Using LDA in SIESTA, I searched for the strain along [1-100] under uniaxial stress at which the transverse strain of WN (WC type) equals -0.373 %, within a tolerance of 0.040 %. Runs are possible only at the following settings: -1.6, -0.8, +0.8 and +1.6 %.

The first run, at +0.8 %, gave -0.195 %. It is known that a crystal that is stretched in one direction usually shrinks across it. As the value was too high, the next run used +1.6 %, and the result was -0.379 %. As this is within the tolerance, no further runs were needed. The search took two runs in total. Between the runs, exactly -0.373 % would lie at about +1.574 %, by interpolation.